It is asked which of 13 sheets that contain hafnium has an electron affinity of 5.270 eV, within 0.100 eV. The electron affinity is calculated with optB88-vdW in CP2K for one candidate at a time.

From earlier calculations, the band gap is known for each of the candidates. The table below gives these values.

<table>
<tr><th>candidate</th><th>form</th><th>band gap (eV)</th></tr>
<tr><td>Hf2SnS6</td><td>single layer</td><td>1.070</td></tr>
<tr><td>ZrHfSnSeS5</td><td>single layer</td><td>0.764</td></tr>
<tr><td>HfGeO3</td><td>single layer</td><td>3.267</td></tr>
<tr><td>ZrHfSnS6</td><td>single layer</td><td>1.048</td></tr>
<tr><td>HfSeS</td><td>2 layers</td><td>0.705</td></tr>
<tr><td>HfO2</td><td>single layer</td><td>5.095</td></tr>
<tr><td>HfTiS4</td><td>single layer</td><td>0.498</td></tr>
<tr><td>ZrHfSnSe6</td><td>single layer</td><td>0.409</td></tr>
<tr><td>Hf3Se5S</td><td>single layer</td><td>0.804</td></tr>
<tr><td>HfSnO3</td><td>single layer</td><td>3.704</td></tr>
<tr><td>HfSe2</td><td>4 layers</td><td>0.630</td></tr>
<tr><td>Hf2TiS6</td><td>single layer</td><td>0.650</td></tr>
<tr><td>HfS2</td><td>3 layers</td><td>1.300</td></tr>
</table>

Earlier results for sheets that contain hafnium show that those with a larger band gap mostly have a smaller electron affinity. This is used to guide the choice of candidates.

1. The search begins with HfSeS, and its electron affinity is found to be 5.394 eV.
2. This result is too high, so a crystal with a larger band gap is taken next: Hf3Se5S, with a band gap of 0.804 eV. It gives 5.206 eV.

This crystal is therefore the one that was sought, and the search ends.